## Selecting among crystals that contain gallium by their formation energies

The aim is to find, among 14 crystals that contain gallium, one with a formation energy of −0.5881 eV/atom to within 0.0500 eV/atom. I compute the formation energy for one candidate at a time using r2SCAN in VASP. For guidance, the table below gives the known mean atomic mass of each candidate.

| candidate | structure | mean atomic mass (u) |
|---|---|---|
| GaCu6Bi | Pmm2 | 82 |
| AlGaSbAs | P3m1 | 73 |
| GaInO3 | R-3c | 47 |
| Al2GaIn3Sb4As2 | C2 | 92 |
| YGaIn2N4 | Cm | 56 |
| Y2GaInN4 | P-42m | 52 |
| Ga2SbAs2P | Cm | 74 |
| Ga6AsN5 | P31m | 47 |
| AlGa4P3N2 | R3m | 43 |
| GaBi | CsCl type | 139 |
| AlGa3P4 | Cm | 45 |
| Ga2Au2C3 | R3m | 81 |
| GaIn2As3 | I-4m2 | 87 |
| Na2GaIn | F-43m | 58 |

Among crystals that contain gallium, a higher mean atomic mass has mostly gone with a higher formation energy in earlier results, and I rely on this to choose among the candidates. I start with GaInO3, whose formation energy comes out as −1.8750 eV/atom. The value lies below the target, so I select Al2GaIn3Sb4As2, with a higher mean atomic mass of 92 u. I find 0.0276 eV/atom. The last two results, joined by a straight line, place the target at a mean atomic mass of roughly 77 u. I take Ga2SbAs2P, whose mean atomic mass of 74 u is closest, and obtain −0.1125 eV/atom. Since the value is too high, the next candidate should have a lower mean atomic mass. I take Y2GaInN4 (52 u), which yields −0.9472 eV/atom. A straight line through the last two results puts the target at a mean atomic mass of about 61 u. Of the remaining candidates, Na2GaIn (58 u) comes closest and gives −0.1751 eV/atom. Drawing a straight line through the two most recent results, I place the target at a mean atomic mass of about 55 u. Among those left, YGaIn2N4 (56 u) lies nearest and gives −0.5929 eV/atom. The value agrees with −0.5881 eV/atom within the tolerance, so this crystal is the answer to the search.